Target: a volume per atom of 21.58 Å³, within 0.50 Å³. The candidates are 12 crystals of space group P-6m2. Their volume per atom is calculated one by one with LDA in Quantum ESPRESSO 7.5.

Known values of the mean atomic mass for the candidates are these.

```
candidate  mean atomic mass (u)
TaNbVN3                      61
ScAlN2                       25
GaBPN                        31
NbReB4                       54
WMoTe2Se2                   115
GaInSe2                      86
TaSeS                        97
WMoSe4                       99
VCr2N3                       33
Zr5Hf3N8                     69
AlB3N4                       14
MnPd3B2C2                    52
```

Earlier results cover crystals of space group P-6m2. In them, a larger volume per atom usually accompanies a higher mean atomic mass. That trend guides which candidate comes next.

1. A first calculation for MnPd3B2C2 gives 9.93 Å³.
2. That is too low. The next candidate has a higher mean atomic mass. It is WMoTe2Se2, with a mean atomic mass of 115 u. It gives 21.71 Å³.

This is the crystal sought. The search is complete.